### Share of Ge replaced by Si as a control on the lattice parameter c of ZrCo6Ge6 (P6/mmm)

This search looks for the share of Ge replaced by Si that brings the lattice parameter c of ZrCo6Ge6 (P6/mmm) to 7.427 Å within 0.007 Å. All runs use LDA in Quantum ESPRESSO 7.5. Only the settings 0, 33.3, 66.7, 83.3 and 100 % were available for the runs.

The first run, at 100 %, gives 7.409 Å. A value below the target came from the very first run, which used an extreme setting. Only the settings on the opposite side are left, and 66.7 % is tried next, giving 7.467 Å. Drawing a straight line through the last two results puts the target at about 90 %. Of the available settings, 83.3 % is nearest, and it gives 7.426 Å. With this value inside the tolerance, the search stops after three runs.

In the table below, the runs described so far are listed in the order in which they were carried out.

```
share replaced (%)  c (Å)
100                 7.409
66.7                7.467
83.3                7.426
```